Searching films with (11-20) faces for a chosen ionisation energy

Using r2SCAN in VASP, we will calculate the ionisation energy of 10 films with (11-20) faces one by one until we find one at 5.081 eV, allowing a deviation of 0.100 eV. Since the band gap of each candidate was calculated earlier, we can list it right away:

```
candidate	crystal structure	film	band gap (eV)
ScInCu2O4(11-20)	P-3m1	4.9 Å	0.7
MgGeN2(11-20)	R3m	8.0 Å	1.0
MgHgTe2(11-20)	R3m	4.6 Å	2.3
ZnHgTeSe(11-20)	P3m1	10.8 Å	1.1
NbSi3C4(11-20)	R3m	6.3 Å	0.4
SrZrO2(11-20)	R3m	5.5 Å	0.2
ZnHgSe2(11-20)	R3m	6.2 Å	1.5
MgSnPbSe3(11-20)	P3m1	4.1 Å	2.2
K2PtC2(11-20)	P-3m1	12.7 Å	0.4
MgZnO2(11-20)	R-3m	6.0 Å	1.3
```

Since earlier results for films with (11-20) faces show that a larger band gap mostly comes with a higher ionisation energy, the band gap gives us a hint about where to look. As a first try, NbSi3C4(11-20) gives 4.643 eV. This is too low, so a crystal with a larger band gap is taken next: ScInCu2O4(11-20), with 0.7 eV. It gives 4.327 eV. Contrary to expectation, ScInCu2O4(11-20) moved the result away from the target. The band gap alone does not decide the outcome, and the search goes on. Because the result is too low, we choose ZnHgTeSe(11-20), whose band gap of 1.1 eV is larger. Its result is 5.555 eV. From the last two results, a linear estimate points to a band gap of roughly 0.9 eV. We try MgGeN2(11-20), whose band gap of 1.0 eV is nearest, and obtain 5.119 eV. That value is close enough to the target of 5.081 eV, and this crystal is the one the search was after. It took four runs.